Using CP2K 2026.2 with PBE+D4, we screen 8 crystals of space group P-43m that contain phosphorus one by one for a band gap of 0.579 eV within 0.050 eV.

Known values of mean atomic mass for all candidates are given below.

```
candidate  mean atomic mass (u)
NaCaIn3P4                  59.0
Al3GaP4                    34.3
BaNaIn3P4                  69.9
Ga4AsP3                    55.8
AlGa3P4                    45.0
NaSrIn3P4                  64.3
B4SbP3                     32.2
B4Sb3P                     54.9
```

Earlier results show that crystals of space group P-43m that contain phosphorus with a higher mean atomic mass mostly have a smaller band gap. The selection follows this trend. For B4Sb3P, the first candidate, the band gap is 0.871 eV. This is too high, so a crystal with a higher mean atomic mass follows: NaSrIn3P4 (64.3 u), giving 0.336 eV. Joining the last two results by a straight line gives a mean atomic mass of about 60.0 u for the target. NaCaIn3P4, with 59.0 u, is nearest and gives 0.591 eV. This is the crystal sought, found after three runs.